# How the volume per atom of ZrHf3N2 (Amm2) depends on strain along [001] under uniaxial stress: status of the search

This part concerns ZrHf3N2 (Amm2). Using PET-MAD-S 1.6 calculations in UPET, I search for the strain along [001] under uniaxial stress at which its volume per atom is 15.272 Å³, give or take 0.020 Å³. My runs are restricted to -2.4, -1.2, 0, +1.2 and +2.4 %.

I started at 0 %, which gives 15.480 Å³. The value so far was too high. Since stretching a crystal usually gives it more volume, I moved to -2.4 %, on the side this points to, and obtained 15.268 Å³. With that, the target of 15.272 Å³ is met within the tolerance, after two runs in total. From interpolation between the runs, I put the exact point for 15.272 Å³ at about -2.35 %.